**SiGe (Pm): tuning the volume per atom through the strain along [010] under uniaxial stress**

Calculations with GFN1-xTB in tblite are used to find a strain along [010] under uniaxial stress for SiGe (Pm). At that setting, the volume per atom should equal 23.205 Å³ within 0.020 Å³. Only the settings -1.6, -0.8, 0, +0.8 and +1.6 % can be computed. Values between them are not available.

A first calculation at 0 % yields 23.126 Å³. The current value is too low. We recall that stretching a crystal usually gives it more volume. This points to +1.6 % as the next setting, and the calculation gives 23.287 Å³. On a linear estimate, the target lies at about +0.79 %. The nearest setting we can use is +0.8 %. There the value is 23.214 Å³. That value falls within the tolerance, and the search stops here.